In this example we had 10 crystals of space group P6_3/mmc and wanted to find one with a maximum zone-centre phonon frequency without LO shift of 99.68 cm⁻¹, within 20.00 cm⁻¹. We calculated the maximum zone-centre phonon frequency without LO shift with r2SCAN in the unnamed plane-wave code, one candidate at a time.

Earlier calculations had given us the volume per atom for each candidate. The table below lists them.

| candidate | volume per atom (Å³) |
|---|---|
| HfRe2 | 17.10 |
| YCuO2 | 15.31 |
| YAgO2 | 16.49 |
| YAuO2 | 16.50 |
| InCuO2 | 13.67 |
| CaCuSb | 23.36 |
| AlAuS2 | 19.39 |
| MnNiSn | 15.28 |
| La2Pb | 33.11 |
| AlInO3 | 10.87 |

Our choice was guided by earlier results for crystals of space group P6_3/mmc. In those, a larger volume per atom had mostly come with a lower maximum zone-centre phonon frequency without LO shift.

1. Our first calculation was for MnNiSn, which gave 247.41 cm⁻¹.
2. This was too high, so next we chose a crystal with a larger volume per atom: AlAuS2, whose volume per atom is 19.39 Å³. It gave 504.55 cm⁻¹.
3. With AlAuS2 the value went the wrong way, even though the rule of thumb said otherwise. The volume per atom was clearly not the only factor. We kept searching. We were above the target. Following the rule of thumb, we tried La2Pb, whose volume per atom of 33.11 Å³ is larger. The result was 107.37 cm⁻¹.

This was the crystal we had been looking for, so the search stopped here.